Searching over the pressure for a target lattice parameter a in CoRuSi2 (P4/mmm)

Here the aim is to adjust the pressure until the lattice parameter a of CoRuSi2 (P4/mmm) comes within 0.0020 Å of 2.8539 Å. Each run is a calculation with PBEsol in VASP. In the present case, a calculation can be run at 0, 3, 6, 9 and 12 GPa only.

A first calculation is made at 0 GPa. The result is 2.8753 Å. The value so far is too high. We know that pressure usually shortens the lattice parameters, so the next setting to try is 3 GPa. It gives 2.8641 Å. A straight line through the last two results reaches the target at about 5.7 GPa. The nearest available setting is 6 GPa, which gives 2.8535 Å. This is within the tolerance of the target, so the search ends here after three runs.

The table below lists all the runs described above, in the order in which they were carried out.

| pressure (GPa) | a (Å) |
|---|---|
| 0 | 2.8753 |
| 3 | 2.8641 |
| 6 | 2.8535 |